## A set minimum direct gap sought among crystals that contain gallium

Calculations with r2SCAN in VASP were run on 13 crystals that contain gallium, one at a time, to find one whose minimum direct gap reached 0.8 eV within 0.1 eV. The calculations started from structures already relaxed with PBEsol. Known beforehand, the mean atomic mass of each candidate is listed below.

| candidate | structure | mean atomic mass (u) |
|---|---|---|
| AlGaInAs3 | Imm2 | 72.72 |
| Al5GaSb6 | Cm | 77.93 |
| AlGaO3 | Cm | 28.94 |
| Al2Ga4P3N3 | Cm | 38.98 |
| ScGaO3 | P6_3/mmc | 32.54 |
| Ga2InN3 | P3m1 | 49.38 |
| GaInO3 | P6_3/mmc | 46.51 |
| GaInSbAs | P3m1 | 95.31 |
| Sc2Al2GaInN6 | C2 | 34.37 |
| YGaN2 | I-42d | 46.66 |
| AlGaCu2O4 | P-3m1 | 35.97 |
| AlGa3Sb2As2 | P-4m2 | 78.69 |
| Ga5C3N | P6_3mc | 44.30 |

Guide for the choice: in earlier results for crystals that contain gallium, those with a higher mean atomic mass mostly had a smaller minimum direct gap.

The first crystal calculated was YGaN2, with a result of 3.1 eV.

Too high, so a crystal with a higher mean atomic mass was taken next: AlGa3Sb2As2 (mean atomic mass 78.69 u). It gave 0.8 eV.

Its result lay within the tolerance, so this was the crystal looked for. The search ended after two runs.